## Search over biaxial strain in the (11-20) plane for a target mean nearest-neighbour distance of Ni6AuHg (P-6m2)

The aim was to find the biaxial strain in the (11-20) plane at which the mean nearest-neighbour distance of Ni6AuHg (P-6m2) reached 2.5181 Å, within 0.0006 Å. Each run was a PET-OMat-S calculation in UPET 0.3.1. Only 0, +0.75, +1.5 and +2.25 % were available as settings for the runs.

At 0 %, the first result was 2.5288 Å. Starting from an extreme setting gave a value that was too high. With every remaining setting on one side, +1.5 % was tried next, and the result was 2.5214 Å. A linear estimate from the last two runs put the target at about +2.17 %, so the next run was at +2.25 %, the closest setting available. It gave 2.5178 Å. This met the target within the tolerance. In all, three runs were made.

All runs described above are listed below in the order in which they were carried out.

```
strain (%)  mean nearest-neighbour distance (Å)
0                                        2.5288
1.5                                      2.5214
2.25                                     2.5178
```